I want to know at which strain along [1-100] under uniaxial stress the uniaxial stress of BaSi2 (P6/mmm) reaches −0.390 GPa, within 0.040 GPa. I answer this with MACE-MPA-0 calculations in MACE. The available runs cover -1, -0.5, +0.5 and +1 % and nothing in between.

I start at +0.5 % and get 0.187 GPa.

With the value too high, I used what is known from physics: more stretching needs more tensile stress. That pointed me to −1 %, and the run gave −0.368 GPa. This result meets the target within the tolerance, and two runs were enough.